Progress on matching a set band gap among crystals that contain silicon

The question for this part of the work was which of 11 crystals that contain silicon reaches a band gap of 1.158 eV, within 0.200 eV. We answered it with HSE06@PBE calculations in GPAW 26.7.0, one candidate after another. The structures used here were relaxed beforehand with PBEsol. For each candidate we already had the mean atomic mass, as shown in the following table.

<table>
<tr><th>candidate</th><th>structure</th><th>mean atomic mass (u)</th></tr>
<tr><td>SiSe2</td><td>P4_12_12</td><td>62.0</td></tr>
<tr><td>BaSi2</td><td>Pnma</td><td>64.5</td></tr>
<tr><td>ZrSi3Ge2N8</td><td>C2</td><td>30.9</td></tr>
<tr><td>SiGeO4</td><td>P2_12_12</td><td>27.5</td></tr>
<tr><td>SiGePb2O8</td><td>P-4m2</td><td>53.6</td></tr>
<tr><td>Y2Si2O7</td><td>P2_1/m</td><td>31.5</td></tr>
<tr><td>Mg4Si3GeN8</td><td>P1</td><td>22.9</td></tr>
<tr><td>KAlSiO4</td><td>P6_3</td><td>22.6</td></tr>
<tr><td>SiO2</td><td>P2_1</td><td>20.0</td></tr>
<tr><td>Hf2SiPbO8</td><td>Imm2</td><td>60.0</td></tr>
<tr><td>Hf2SiGe3N8</td><td>Cm</td><td>51.1</td></tr>
</table>

Earlier results for crystals that contain silicon show that those with a higher mean atomic mass mostly have a smaller band gap, and this was used to guide the choice of candidates. A first calculation, for SiGeO4, yielded a band gap of 5.227 eV. Since the value lay above the target, the next candidate was Hf2SiPbO8, which has a higher mean atomic mass of 60.0 u, and its calculation returned 2.724 eV. With the value above the target, we moved to BaSi2, whose mean atomic mass of 64.5 u is higher, and found 1.159 eV. That matches the target of 1.158 eV, and the search was complete.